For LaCuTeS (P2_1/c), the biaxial strain in the (010) plane is sought at which the effective hole mass equals 0.281 mₑ to within 0.001 mₑ. The runs are done with PBE+D3 in CP2K. Runs are available only at -1.5, -0.75, 0, +0.75 and +1.5 %.

A first calculation at +0.75 % yields 0.328 mₑ.

The value is above the target. To find the direction, a second run is made at -0.75 %, giving 0.281 mₑ.

This is within the tolerance. The search ends after two runs.